Among 12 crystals of space group P-62m, the aim is to find one whose bulk modulus is 107.3 GPa, within 4.0 GPa. Each candidate is calculated in turn with MACE-MPA-0 using MACE.

The candidates and their mean nearest-neighbour distance, as found in earlier calculations, are as follows.

| candidate | mean nearest-neighbour distance (Å) |
|---|---|
| Zr6InCoSb | 2.821 |
| Zr3HfCr2N6 | 2.189 |
| Al2Pd | 2.611 |
| Ni6SiGe2 | 2.369 |
| Pt6SiGe2 | 2.496 |
| Zr3Al3Cu2Pd | 2.645 |
| LaInPt | 2.969 |
| ThInIr | 2.912 |
| Ta5NbN6 | 2.068 |
| ScAgSi | 2.688 |
| NiPtSi | 2.406 |
| MnCoAs | 2.403 |

Earlier results for crystals of space group P-62m show that those with a larger mean nearest-neighbour distance mostly have a lower bulk modulus. This guides the choice of the next candidate.

1. For the first candidate, Zr3HfCr2N6, the result is 182.1 GPa.
2. Since the value is too high, the search turns to a larger mean nearest-neighbour distance, choosing Pt6SiGe2 (2.496 Å). It gives 201.2 GPa.
3. With Pt6SiGe2, the value moved the wrong way despite the rule of thumb, showing that the mean nearest-neighbour distance alone does not decide the outcome. The search continues from here. Since the value is too high, the search turns to a larger mean nearest-neighbour distance, choosing Zr6InCoSb (2.821 Å). It gives 106.9 GPa.

This is the crystal the search was looking for, found after three runs.